## Results of the density of states near the Fermi level search over crystals that contain hafnium

Which of the 13 crystals that contain hafnium has a density of states near the Fermi level of 0.335 states/eV per atom, give or take 0.040 states/eV per atom? I checked one candidate at a time with PBE calculations in GPAW 26.7.0. All structures had been relaxed beforehand with r2SCAN.

Below is the mean atomic mass of each candidate, which was known beforehand.

```
candidate   structure  mean atomic mass (u)
HfWC2            R-3m                    97
HfTi2IrSi4         Pm                    72
HfW         CsCl type                   181
HfAl             Cmcm                   103
ZrHf2TiSi4         Pm                    76
HfW              R-3m                   181
HfNbSi2          R-3m                    82
HfTiCN         P4/mmm                    63
HfMoS4           Cmmm                    67
BaSrHfNbO6      F-43m                    59
ZrHfV2Si4        Pmm2                    60
ZrHfTiS6         P3m1                    57
HfMoN2          P-6m2                    76
```

Among crystals that contain hafnium, a higher mean atomic mass has mostly gone with a higher density of states near the Fermi level in earlier results. That steered which candidate I picked next.

First up was ZrHfV2Si4, with a result of 0.499 states/eV per atom. With the result too high, ZrHfTiS6 came next because of its lower mean atomic mass (57 u). It gave 0.352 states/eV per atom. That matches the target of 0.335 states/eV per atom, so the search among the crystals ended here after two runs.